**Finding a target maximum atomic spin moment among crystals that contain germanium**

Goal: a maximum atomic spin moment of 6.63 μB, to within 0.20 μB. The candidates are 16 crystals that contain germanium. PBE+U calculations in VASP are run for one at a time.

Earlier calculations give the volume per atom of each candidate. The table lists them.

| candidate | structure | volume per atom (Å³) |
|---|---|---|
| NaMnGe2O6 | C2/c | 12.18 |
| VFeGeO4 | P2_12_12_1 | 12.11 |
| Na2MnGeO5 | P4/nmm | 12.81 |
| NaCoGe3O8 | Pc | 15.33 |
| Rb2Ni3Ge5O14 | P-1 | 13.72 |
| Gd2Pt2Ge | Fdd2 | 21.43 |
| Y2FeGe4O12 | P-1 | 13.92 |
| GdIr9Ge2 | I4_1/amd | 16.16 |
| CoGe2Pb2O7 | P-42_1m | 15.87 |
| Cs4CoGe2O7 | P-1 | 23.31 |
| Gd3Ag4Ge | I4/mcm | 23.82 |
| EuCdGeSe4 | Ama2 | 28.78 |
| GdAgGe2O6 | C2/c | 14.66 |
| Gd3Zn4Ge4 | Immm | 19.90 |
| EuGeS3 | P-1 | 26.53 |
| Ni4GeO7 | P6_3 | 10.47 |

The choice is guided by earlier results. In crystals that contain germanium, a larger volume per atom mostly comes with a larger maximum atomic spin moment.

1. The search begins with Cs4CoGe2O7. It gives 2.67 μB.
2. This falls short. A larger volume per atom should help, so EuCdGeSe4 is tried. Its volume per atom is 28.78 Å³, its result 6.74 μB.

The search ends with EuCdGeSe4. Its value of 6.74 μB lies within the tolerance. Total: two runs.